### Finding the shear strain between [110] and [001] that gives BP (zinc blende) a target minimum direct gap

For BP (zinc blende) we ask which shear strain between [110] and [001] gives a minimum direct gap of 3.656 eV within 0.020 eV. The answer comes from a series of r2SCAN+D4 calculations carried out in VASP. The available settings are 0, +1.12, +2.25 and +3.38 %, and no others can be used for a run.

We start at +3.38 % and obtain 3.194 eV. The first run used a setting at one end of the range, and its value came out too low. That leaves only settings on one side, so the next run uses +2.25 %, which gives 3.355 eV.

A linear estimate from the last two runs puts the target near +0.1 %. We run at 0 %, the closest available setting, and get 3.663 eV. That is within the tolerance, and the search ends here.